Using PBEsol in VASP 6.6.1, we search for the share of Sr replaced by Ba at which the lattice parameter c of SrSnO3 (Imma) equals 5.845 Å within 0.001 Å. Runs are possible only at 0, 25, 75 and 100 %.

Starting at 0 % gives 5.773 Å. Result of the first run: too low, at the end of the range of settings. The search therefore continues on the one remaining side, with 25 %, which gives 5.802 Å. The last two runs, joined by a straight line, point to about 62 %. The nearest setting available is 75 %, which gives 5.845 Å. That lies within tolerance of the target of 5.845 Å. The search ends after three runs.